The aim is to find which of 11 crystals that contain aluminium has an elastic constant C11 of 206.4 GPa, within 10.0 GPa. The elastic constant C11 is calculated for one candidate at a time with PBE+D3(BJ) in CP2K.

For each candidate, the formation energy has been determined in earlier calculations:

```json
[
  {"candidate": "InAlSb2", "structure": "I-42d", "formation energy (eV/atom)": -0.081},
  {"candidate": "LiAlSe2", "structure": "R3m", "formation energy (eV/atom)": -0.958},
  {"candidate": "Al2GaInO6", "structure": "R3", "formation energy (eV/atom)": -2.364},
  {"candidate": "GaAlN2", "structure": "P-4m2", "formation energy (eV/atom)": -1.014},
  {"candidate": "AlBSbN", "structure": "R3m", "formation energy (eV/atom)": -0.199},
  {"candidate": "LiAlS2", "structure": "R3m", "formation energy (eV/atom)": -1.261},
  {"candidate": "Al2SbAs", "structure": "P3m1", "formation energy (eV/atom)": -0.219},
  {"candidate": "AlN", "structure": "zinc blende", "formation energy (eV/atom)": -1.529},
  {"candidate": "AlIn2As3", "structure": "P3m1", "formation energy (eV/atom)": -0.239},
  {"candidate": "Al2PN", "structure": "P-4m2", "formation energy (eV/atom)": -0.782},
  {"candidate": "Al2GaSb2As", "structure": "P3m1", "formation energy (eV/atom)": -0.153}
]
```

In selecting candidates, use was made of the observation that crystals that contain aluminium with a higher formation energy mostly have a lower elastic constant C11, according to earlier results.

1. The first candidate is Al2GaSb2As, with a calculated elastic constant C11 of 98.7 GPa.
2. To raise the result, a candidate with a lower formation energy is selected: Al2PN (-0.782 eV/atom), giving 206.1 GPa.

As the result lies within the tolerance, the search ended with this crystal.